Mean nearest-neighbour distance of CdO (rock salt) as a function of pressure

The pressure is sought at which CdO (rock salt) has a mean nearest-neighbour distance of 2.32 Å, with a tolerance of 0.01 Å. Calculations with r2SCAN in VASP decide the question. Calculations are available only at the following settings: 0, 4, 8 and 16 GPa.

At 0 GPa the calculation yields 2.36 Å.

The setting 8 GPa is chosen next, since the value so far is too high and pressure usually brings the atoms closer together. The calculation at 8 GPa gives 2.32 Å. The result lies within the tolerance, so the search ends here.